### Finding the pressure that gives CoWP (Pnma) a wanted volume per atom

We want the volume per atom of CoWP (Pnma) to be 11.72 Å³, within 0.02 Å³, and vary the pressure to get there. The calculations use PBE in VASP. The available settings are 0, 3, 6 and 12 GPa. Runs at other values are not possible.

We start at 6 GPa and obtain 11.96 Å³.

So far the result is too high. From physics we know that pressure lowers the volume per atom. Following that, the next run is at 12 GPa, which gives 11.73 Å³.

The run at 12 GPa gives 11.73 Å³, close enough to 11.72 Å³. The search is finished after two runs.